# Choice of the pressure for a wanted maximum atomic spin moment in Sr2CoWS6 (Fm-3m)

The task is set for Sr2CoWS6 (Fm-3m). At which pressure does its maximum atomic spin moment come to 0.763 μB, within 0.020 μB? Calculations with PBE in GPAW are used to answer this. No settings other than 0, 2, 4 and 8 GPa can be used for the runs.

The search is started at 0 GPa. The result is 1.194 μB. Too high a value was returned by the first run. That run had been made at an extreme setting. For this reason the remaining candidates all lie on one side, and 4 GPa is taken next. The result is 0.938 μB. The last two runs are joined by a straight line. It meets the target at about 6.7 GPa. At 8 GPa, the nearest setting, 0.756 μB is found. This lies within the tolerance of the target. The search is finished after three runs.